The task here is to find the strain along [100] under uniaxial stress at which ScAlIn2O6 (Cm) has a minimum direct gap of 2.291 eV, allowing 0.007 eV either way. The calculations use PBE in VASP. The settings at which I am able to carry out runs are -3, -2, -1 and 0 %.

At -3 % the calculation gives 2.371 eV. My first run used a setting at the end of the range, and its value came out too high. Only settings on one side remain, so I try -2 % next, which gives 2.333 eV. If I draw a straight line through the last two results, it meets the target near -0.9 %. I run the closest available setting, -1 %, and obtain 2.287 eV. With this I have reached 2.291 eV within the tolerance, after three runs in all.